Which of 14 crystals of space group P2/m that contain ruthenium has a density of states near the Fermi level of 0.94 states/eV per atom, within 0.03 states/eV per atom? The density of states near the Fermi level is calculated with PBE in VASP, one candidate at a time. Below is the volume per atom for each candidate, as found in earlier calculations.

```
candidate    volume per atom (Å³)
Ta3Ru5W2                    15.63
NiPtRu2                     13.63
RuW3                        15.66
RhRu                        13.90
TiTaRu2                     15.82
Ta3Nb2Ru5                   16.00
Co5Ru                       11.47
RuMo7                       15.58
Al5Co2Ru3                   12.85
RuMoTe2Se2                  21.92
NiRu                        12.43
Ti2RuMo                     15.33
Al3Co2CuRu2                 12.55
CoRu                        12.25
```

In earlier results for crystals of space group P2/m that contain ruthenium, volume per atom and density of states near the Fermi level mostly move in opposite directions. A candidate with a larger volume per atom is therefore expected to have a lower density of states near the Fermi level.

Starting with Ta3Ru5W2 gives 0.62 states/eV per atom.

Too low. Next comes NiPtRu2, with a smaller volume per atom of 13.63 Å³. Result: 1.55 states/eV per atom.

Linear estimate: a volume per atom of about 14.94 Å³. Nearest remaining candidate: Ti2RuMo, at 15.33 Å³. Result: 1.09 states/eV per atom.

That is too high, so the next candidate has a larger volume per atom: RuMo7, at 15.58 Å³. It gives 0.91 states/eV per atom.

A match. Search finished after four runs.